**Tuning the electron affinity of Si (P6_3/mmc) through the thickness of a hydrogen-capped film with (10-11) faces**

Here is our question. At which thickness of a hydrogen-capped film with (10-11) faces does the electron affinity of Si (P6_3/mmc) reach 3.68 eV, within 0.02 eV? We answer it with LDA calculations in GPAW with local orbitals. Before these calculations, the structures were relaxed. The method used for that step was HSE06. Only the following settings can be chosen for a run: 4.4, 7.3, 10.3 and 13.2 Å.

At 10.3 Å, the first calculation yields 3.76 eV. The target is lower than this. With only one run, the direction is unknown. So we also calculate at 13.2 Å, which yields 3.79 eV.

The direction was wrong. We switch to 7.3 Å, on the other side. This yields 3.68 eV. We have hit the target within the tolerance. The search is over.